The biaxial strain in the (0001) plane at which the strain normal to the plane of TaNb5N6 (P-62m) reaches −0.873 % within 0.090 % is sought. It is determined by PBEsol calculations with Quantum ESPRESSO. Runs are restricted to -1.6, -0.8, +0.8 and +1.6 %, and no other settings can be used.

A first run is made at −0.8 %, giving 0.453 %. It is known that a crystal that is stretched in a plane usually gets thinner across it. With the current value too high, +1.6 % was therefore chosen next, and −0.903 % was obtained. The target of −0.873 % is thus met within the tolerance, and the search is concluded after two runs.